**Searching sheets that contain lead for a target band gap**

Which of 8 sheets that contain lead reaches a band gap of 2.88 eV within 0.10 eV? I address this with r2SCAN+D3(BJ) calculations in VASP, one candidate after another. The table gives the mean nearest-neighbour distance of every candidate, as obtained in earlier calculations.

<table>
<tr><th>candidate</th><th>form</th><th>mean nearest-neighbour distance (Å)</th></tr>
<tr><td>PbI2</td><td>parallel, I over Pb</td><td>3.2439</td></tr>
<tr><td>PbO</td><td>single layer</td><td>2.2227</td></tr>
<tr><td>CdPbTe2</td><td>2 layers</td><td>2.8812</td></tr>
<tr><td>HgPbTe2</td><td>2 layers</td><td>2.8895</td></tr>
<tr><td>ZrPbBr6</td><td>3 layers</td><td>2.6852</td></tr>
<tr><td>SnPbI6</td><td>single layer</td><td>2.9329</td></tr>
<tr><td>HgPbSe2</td><td>single layer</td><td>2.7027</td></tr>
<tr><td>PbF4</td><td>2 layers</td><td>2.0431</td></tr>
</table>

Since earlier results for sheets that contain lead mostly pair a larger mean nearest-neighbour distance with a smaller band gap, I use the mean nearest-neighbour distance to pick which candidate to try. The first candidate is SnPbI6, for which I obtain 1.12 eV. Since the value is too low, the next candidate should have a smaller mean nearest-neighbour distance. I take PbO (2.2227 Å), which yields 3.15 eV. With the result above the target, I move to ZrPbBr6, whose mean nearest-neighbour distance of 2.6852 Å is larger. The calculation gives 2.97 eV. This crystal is the one sought, as its value is close enough to 2.88 eV to meet the tolerance.